The task is set for AlB3N4 (Imm2). At which pressure does its lattice parameter a come to 2.6259 Å, within 0.0007 Å? Calculations with r2SCAN+D3(BJ) in VASP 6.6.1 are used to answer this. Available settings: 0, 1.5, 3 and 4.5 GPa. No other settings can be run.

At 4.5 GPa, a first value of 2.6163 Å is obtained.

1.5 GPa is chosen next. The reason is that the current value is too low and pressure usually shortens the lattice parameters. The run at 1.5 GPa gives 2.6257 Å. The tolerance is met, so no further runs are needed.